The aim is to find the share of Zr replaced by Ta at which Zr6NiGe2 (P-62m) has a formation energy of −0.3353 eV/atom, to within 0.0050 eV/atom. The runs use r2SCAN in GPAW. The settings available for the runs are 0, 33.3, 50, 83.3 and 100 %, and no others.

We start at 50 % and get −0.3573 eV/atom.

This falls short of the target. A second run at 33.3 % shows how the value responds, giving −0.4416 eV/atom.

Since the step went the wrong way, we run at 100 % on the opposite side and get −0.3243 eV/atom.

The results at 50 % and 100 % enclose the target. Next comes 83.3 %, between them, which gives −0.3368 eV/atom.

This meets the target of −0.3353 eV/atom within the tolerance. The search is complete.